**Searching crystals of space group I-4 for a given mean nearest-neighbour distance**

Question: which of 11 crystals of space group I-4 has a mean nearest-neighbour distance of 2.1114 Å, within 0.0300 Å? The mean nearest-neighbour distance is calculated with PBE in VASP 6.6.1, one candidate at a time.

The mean atomic mass of each candidate is already known:

```
candidate   mean atomic mass (u)
CaTiSnPbO6                    51
MgSi2GeAs4                    57
ZnHgSiTe4                    115
Li2CdSiTe4                    83
TiZnCu2S4                     46
CuSO4                         27
HfSnS4                        71
CaLa4HgSe8                   102
HfGe5N8                       47
GaCu2BS4                      42
Pd16SbPI2                    105
```

In earlier results for crystals of space group I-4, mean atomic masses and mean nearest-neighbour distances mostly rise together. A higher mean atomic mass thus suggests a larger mean nearest-neighbour distance. For Pd16SbPI2, the first candidate, the mean nearest-neighbour distance is 2.5056 Å. Since the value is too high, the next candidate has a lower mean atomic mass: HfSnS4, with 71 u. Result: 2.4101 Å. The result is above the target. A lower mean atomic mass is needed, so HfGe5N8 (47 u) comes next and gives 1.8735 Å. A straight line through the last two results puts the target at a mean atomic mass of about 58 u. Of those left, MgSi2GeAs4 (57 u) is nearest and gives 2.4620 Å. Linear estimate from the last two results: mean atomic mass about 51 u. The nearest remaining candidate, CaTiSnPbO6 at 51 u, gives 2.1037 Å. This is the crystal sought, and the search stops here after five runs.